At which biaxial strain in the (001) plane does the band gap of KLaMg2O4 (P4/mmm) reach 1.015 eV, within 0.010 eV? Calculations with PBEsol in VASP 6.6.1 are used to answer this. Calculations are available at -3, -1.5, 0, +1.5 and +3 % and at no other settings.

At +3 %, the starting point, the result is 1.103 eV. Too high a value from the first run, made at the end of the available range, leaves only one direction open. The next run therefore uses 0 % and gives 1.041 eV. According to a straight line through the two most recent results, the target lies at about -1.3 %. Since the nearest setting available is -1.5 %, the next run is made there and gives 0.969 eV. Between -1.5 % and 0 %, two adjacent settings, the target of 1.015 eV is passed, but both results miss it by more than the tolerance. Of these, 0 % comes nearest, at 1.041 eV. Linear interpolation places the target at about -0.5 %.